## The pressure at which Nb2C (CdI2 type) reaches the wanted basal-plane Drude plasma energy

For Nb2C (CdI2 type), we want a basal-plane Drude plasma energy of 3.08 eV (within 0.02 eV) and ask which pressure gives it. Calculations with PBE in Quantum ESPRESSO were used to find out. The runs were limited to 0, 3, 6 and 12 GPa, so no other settings were available to us.

The first run, at 0 GPa, gives 2.91 eV. The value from the first run, at the extreme setting, was too low. With only one direction left to go, we moved on to 6 GPa. This run gave 3.08 eV. We stopped here, since this result is within the tolerance. In total the search took two runs.